The target is a substitution energy of 4.8 eV, within 0.2 eV, and the candidates are 11 point defects in crystals that contain aluminium. Calculations with PBEsol in the unnamed code are run for one candidate after another. For each candidate, the distance to the site's neighbours is already known from previous calculations and is listed below.

```
candidate   crystal structure                                                                defect  mean distance to neighbours (Å)
Al6Ge5                   R-3c                                            Zn-doped, cell of 44 atoms                           2.5758
AlAu4                    R-3m                                            In-doped, cell of 35 atoms                           2.8967
AlMoB                    Cmcm                                            Cl-doped, cell of 30 atoms                           2.1653
AlGaIn2Sb4               P3m1  Zn-doped, −2.4% biaxial strain in the (0001) plane, cell of 32 atoms                           2.5945
AlGa3As2P2                 Cm                                            Ge-doped, cell of 32 atoms                           2.4527
MnAl12                   Im-3                                            Re-doped, cell of 52 atoms                           2.6957
NbAlO4                   Pbcn                                            Sn-doped, cell of 48 atoms                           2.0444
LiZrAlPd                F-43m                                             Y-doped, cell of 32 atoms                           2.7932
Al3Ni2                  P-3m1                                            Cu-doped, cell of 45 atoms                           2.5595
Al2Ga4As5N                 Pm                                            Sn-doped, cell of 24 atoms                           2.5659
ScAlIn2O6                  R3                                            Sn-doped, cell of 40 atoms                           2.0960
```

Earlier results for point defects in crystals that contain aluminium show that those with a larger distance to the site's neighbours mostly have a lower substitution energy. The next candidate is chosen with this in mind.

The first calculation is for Sn-doped NbAlO4. Its substitution energy comes out as 5.3 eV. The last result exceeds the target, so Sn-doped ScAlIn2O6 is calculated next, with a larger distance to the site's neighbours of 2.0960 Å. It gives 4.7 eV. This crystal is the one that was looked for, so the search ends here.